The aim was to find, among 11 crystals that contain tantalum, a crystal whose density of states near the Fermi level is 1.05 states/eV per atom to within 0.01 states/eV per atom. Each candidate was calculated separately using PBE in VASP. Listed here is the mean nearest-neighbour distance of each candidate, as obtained in earlier calculations.

```
candidate	structure	mean nearest-neighbour distance (Å)
Ta3Co2NiSi3	P3m1	2.3985
TaNb3N4	Pmm2	2.2090
Ti3TaSi4	Pmmm	2.5991
TiTaAlCo	Pmmm	2.6892
TaC	P-62m	2.1708
TiTaSi2	Immm	2.5797
HfTaC2	P-6m2	2.1810
TaNbMo2P4	P3m1	2.4928
HfTi3TaN5	R3m	2.1617
TaVS5	Amm2	2.3365
TaNbN2	C2/m	2.1517
```

Among crystals that contain tantalum, a larger mean nearest-neighbour distance has generally gone together with a higher density of states near the Fermi level in earlier results. The selection here is guided accordingly.

The first candidate is HfTi3TaN5, with a calculated density of states near the Fermi level of 0.40 states/eV per atom.

Since the result is below the target, I chose a crystal with a larger mean nearest-neighbour distance, namely TiTaAlCo (2.6892 Å), which gave 1.05 states/eV per atom.

With this result, the crystal sought has been found, after two runs.